Band gap of ScGa2InO6 (R3) as a function of pressure

Target: a band gap of 4.81 eV for ScGa2InO6 (R3), within 0.02 eV. Variable: pressure. Method: mBJ in VASP. The crystal structures were relaxed beforehand with a different method, PBEsol. Runs can be made only at 0, 3, 6 and 12 GPa. Settings in between cannot be run.

The first run is at 3 GPa. It gives 4.94 eV.
This is too high. One run does not show the direction. A second run at 12 GPa gives 5.26 eV.
By a linear estimate the target lies near −0.7 GPa. The nearest setting available is 0 GPa. Result: 4.81 eV.
This lies within the tolerance. The search ends.